Goal: among 13 crystals of four elements, find one whose heat capacity at 300 K is 25.43 J/(K·mol of atoms) within 0.10 J/(K·mol of atoms). Calculations use PBEsol in VASP, one crystal at a time.

For each candidate, the mean nearest-neighbour distance is known from earlier calculations:

| candidate | structure | mean nearest-neighbour distance (Å) |
|---|---|---|
| SnPb2SeS2 | P-3m1 | 2.936 |
| SnPbTeSe | R3m | 3.047 |
| Cs2LiBiCl6 | Fm-3m | 2.798 |
| Al3GaAs3P | R3m | 2.422 |
| K4Mg4SbP3 | I4mm | 2.909 |
| Ga2InSbAs2 | I-4m2 | 2.540 |
| Lu2VAsO8 | I-4m2 | 1.798 |
| BaCuSF | P4/nmm | 2.490 |
| AlGa2InP4 | P-4m2 | 2.387 |
| KNa3Mg4Sb4 | I4mm | 3.024 |
| Cs2HgSnTe4 | I-42m | 3.037 |
| MgZn2Se2S | I-4m2 | 2.414 |
| ZnCu2GeS4 | I-42m | 2.268 |

In crystals of four elements, a higher heat capacity at 300 K mostly goes with a larger mean nearest-neighbour distance, according to earlier results. This guides the search. We start with Al3GaAs3P, which gives 22.08 J/(K·mol of atoms). Since the result is too low, the next candidate has a larger mean nearest-neighbour distance: SnPbTeSe, at 3.047 Å, giving 25.47 J/(K·mol of atoms). SnPbTeSe gives 25.47 J/(K·mol of atoms), close enough to 25.43 J/(K·mol of atoms). Total: two runs.